### Setting the density of MnHO2 (P2_1/c): a search over pressure

At which pressure does the density of MnHO2 (P2_1/c) reach 4.45 g/cm³, within 0.03 g/cm³? This is answered with PBE+U calculations in SIESTA 5.4.2. Runs are available only at 0, 4, 8 and 16 GPa.

Starting at 0 GPa, the calculation gives 4.18 g/cm³. Pressure raises the density. With the value too low, the next run uses 4 GPa and gives 4.33 g/cm³. The last two runs, joined by a straight line, put the target near 7.2 GPa. The run at 8 GPa, the closest setting available, gives 4.46 g/cm³. This meets the target of 4.45 g/cm³ within tolerance, so no further runs are needed.